The question here is at which biaxial strain in the (110) plane the minimum direct gap of Sr2ZrTi2SnPb2O12 (I4mm) reaches 1.87 eV, within 0.01 eV. Calculations with PBEsol in VASP are used to answer it. Only the settings -3, -2, -1 and 0 % were available for the runs.

A first run is made at −2 % and gives 1.85 eV. One run does not reveal in which direction a higher value lies, so a second run is made at −3 %. The result is 1.87 eV. This is within the tolerance, so the search ends here.